My goal was a minimum optical phonon frequency of 177 cm⁻¹ for Mg2Sn (antifluorite), within 1 cm⁻¹, by adjusting the biaxial strain in the (001) plane. I did the calculations in VASP 6.6.1 at the PBEsol level. Runs are possible only at -1.5, 0, +1.5 and +3 %.

I started at 0 % and got 191 cm⁻¹.

Since the value was too high and one run says nothing about the direction, I checked +3 % too and found 177 cm⁻¹. That falls within the tolerance, so I did not need further runs. It took two runs in all.